Using PET-OMAD-S in UPET, I searched for the share of As replaced by Sb that gives BaPd2AsP (Cmm2) a lattice parameter c of 5.8685 Å, within 0.0200 Å. My calculations cover 0, 33.3, 66.7 and 100 % and nothing else.

The run at 33.3 % comes first and gives 5.7371 Å. The result lies below the target, but the direction is not yet clear from one run, so I try 0 %. That gives 5.6180 Å. A straight line through the last two runs reaches the target at about 70 %. The nearest available setting is 66.7 %, which gives 5.8639 Å. This falls within the tolerance, so I ended the search.